**Matching a target maximum zone-centre phonon frequency without LO shift within crystals that contain lanthanum**

I search 11 crystals that contain lanthanum for a maximum zone-centre phonon frequency without LO shift of 451.59 cm⁻¹, within 20.00 cm⁻¹, calculating each candidate in turn with PBEsol in VASP.

From earlier calculations I already have the bulk modulus for every candidate:

```
candidate                  bulk modulus (GPa)
La4O (Pm-3m)                               53
BaLa2ZrO6 (P2_1/c)                         93
LiLa2Rh2 (P4/mbm)                          68
Na3CaLaSe4 (P-43m)                         34
LaPtSb (half-Heusler)                      97
LaTe (NiAs type)                           59
La2MnGa6 (Fm-3m)                           82
KLaTe2 (R-3m)                              27
LaScO3 (cubic perovskite)                 171
LaOF (R-3m)                               120
La2MgSiO6 (R-3)                           178
```

I choose the next candidate using a trend seen earlier for crystals that contain lanthanum: where the bulk modulus is higher, the maximum zone-centre phonon frequency without LO shift is mostly higher as well.

First I calculate La2MnGa6 and get 236.49 cm⁻¹. The result is below the target. Next is LaOF, with a higher bulk modulus of 120 GPa, which gives 453.67 cm⁻¹. This crystal meets the target, and I end the search.